How to find the pressure that gives Sb (Pm-3m) a wanted lattice parameter a

Using PBEsol in SIESTA 5.4.2, we calculate the lattice parameter a of Sb (Pm-3m) at several settings of the pressure, looking for the one that gives 3.0669 Å within 0.0010 Å. Runs are available at 0, 0.5, 1 and 1.5 GPa and at no other settings.

A first calculation at 0 GPa yields 3.0826 Å.
It helps to recall that pressure usually shortens the lattice parameters. With the value too high, this points us toward 1 GPa, which gives 3.0672 Å.
That result is close enough to 3.0669 Å, and we can stop.